We wish to determine the share of Ge replaced by As for which Si3Ge (P3m1) has a lattice parameter c of 6.4356 Å, allowing a tolerance of 0.0020 Å. Each trial is a calculation with PBE, carried out in the unnamed code. Only the settings 0, 5.56, 11.11 and 25 % may be used for runs. Intermediate values are not accessible.

The first run, at 25 %, gives 6.3958 Å. The first run was placed at one end of the range of settings, and its result came out too low. Only settings on one side are left to try, so the search moves to 11.11 %, which gives 6.4210 Å.

A linear estimate from the last two results places the target near 3.1 %. We therefore run at 5.56 %, the nearest setting available, and obtain 6.4260 Å. We have moved the right way but have not yet gone far enough. A run at 0 % gives 6.4355 Å. This lies within the tolerance of the target, and the search ends here after four runs.